Search over the biaxial strain in the (001) plane for a target mean nearest-neighbour distance of Hf2Cu (I4/mmm)

The biaxial strain in the (001) plane at which the mean nearest-neighbour distance of Hf2Cu (I4/mmm) reaches 2.825 Å, within 0.001 Å, is sought by calculations with r2SCAN in the unnamed code. No settings other than -1.6, -0.8, 0, +0.8 and +1.6 % were considered in the runs.

The first calculation, at 0 %, results in 2.830 Å. It is known that stretching a crystal usually moves its atoms apart. As the current value is too high, −0.8 % is run next and gives 2.825 Å. This meets the target: at −0.8 %, 2.825 Å is obtained, after two runs in all.